We want to find the share of Pt replaced by Pd at which AgAu2Pt3 (Amm2) has a density of 18.3 g/cm³, within 0.3 g/cm³. The runs are done with PBEsol, using the unnamed plane-wave code. We should keep in mind that runs can only be made at the following settings: 0, 33.3, 66.7 and 100 %.

The first run, at 66.7 %, gives 16.0 g/cm³. We are too low, but one run does not show which direction raises the value. A second run at 33.3 % gives 17.5 g/cm³.

Treating the last two runs as lying on a straight line, the target falls at about 15 %. At 0 %, the nearest available setting, we find 18.9 g/cm³. No setting delivers a result within the tolerance. The target of 18.3 g/cm³ is bracketed by the adjacent settings 0 % and 33.3 %, but neither one is close enough. We therefore report 0 %, with 18.9 g/cm³, as the nearest, and note that a linear estimate puts the target at about 14 %.